The question here concerns W2MoSi6 (C222): what biaxial strain in the (001) plane brings its mean nearest-neighbour distance to 2.5464 Å, give or take 0.0005 Å? Calculations with PET-MAD-S 1.6, carried out in UPET 0.3.1, provide the answer. A run is possible at each of 0, +0.8, +1.6 and +2.4 %, and these are the only settings we can use.

At +1.6 %, the initial run gives a value of 2.5492 Å.

So far the value is above the target. To learn which way to go, we make a second run at +2.4 %, and it returns 2.5461 Å.

Since this is within the tolerance, no further runs are needed, and the search ends after two runs.

By interpolating between the results, we estimate that 2.5464 Å exactly would correspond to about +2.323 %.